To find the biaxial strain in the (001) plane at which SiGe (zinc blende) has a mean nearest-neighbour distance of 2.3981 Å (within 0.0010 Å), calculations were run with PBEsol using Quantum ESPRESSO. Calculations exist at -1, -0.5, 0, +0.5 and +1 %. Settings in between were not run.

Starting at +1 %, the calculation gives 2.4079 Å.

At this point the value is too high. The search continues on the side given by the fact that stretching a crystal usually moves its atoms apart, which leads to +0.5 % and a result of 2.4030 Å.

A straight line through the last two runs reaches the target at about 0.00 %. The nearest available setting is 0 %, which gives 2.3980 Å.

Since this falls within the tolerance, the search is complete.

The runs described above are summarised in the table below, in the order in which they were performed.

| strain (%) | mean nearest-neighbour distance (Å) |
|---|---|
| 1 | 2.4079 |
| 0.5 | 2.4030 |
| 0 | 2.3980 |